Question: which of 11 crystals of space group R-3m has a maximum zone-centre phonon frequency without LO shift of 524 cm⁻¹, within 20 cm⁻¹? The maximum zone-centre phonon frequency without LO shift is calculated one candidate at a time with PET-OMat-S in UPET. The mean atomic mass is already known for every candidate:

| candidate | mean atomic mass (u) |
|---|---|
| Al2TeN | 48.9 |
| TaCrN2 | 65.2 |
| NaCoO2 | 28.5 |
| Nb3V2N5 | 45.1 |
| PdRuSi4 | 53.3 |
| Nb3Al4C6 | 35.3 |
| FeCo2Au4 | 137.4 |
| BaHfAs2 | 116.4 |
| Hf2Ta3C5 | 96.0 |
| In2Ni3Cu3 | 74.5 |
| HfCo3 | 88.8 |

The choice of candidates follows a trend seen earlier for crystals of space group R-3m. Those with a higher mean atomic mass mostly have a lower maximum zone-centre phonon frequency without LO shift.

Starting with Nb3Al4C6: 785 cm⁻¹. The result is too high. Moving to a higher mean atomic mass, In2Ni3Cu3 at 74.5 u gives 216 cm⁻¹. A linear estimate puts the target at a mean atomic mass of about 53.3 u. PdRuSi4 comes nearest with 53.3 u and yields 340 cm⁻¹. Too low. Nb3V2N5, whose mean atomic mass is 45.1 u, is lower in mean atomic mass and gives 540 cm⁻¹. This crystal is the one that was looked for, and the search ends.